We look for the strain along [010] under uniaxial stress at which ZrHf3N4 (Imm2) has a uniaxial stress of -5.362 GPa, within 1.000 GPa, and run r2SCAN calculations in VASP to find it. A run is possible at -2, -1, +1 and +2 %, and at no setting in between or beyond.

The first run, at -2 %, gives -11.281 GPa. The value so far is too low. Since more stretching needs more tensile stress, the search moves to -1 %, which gives -5.492 GPa. This lies within the tolerance, so the search stops.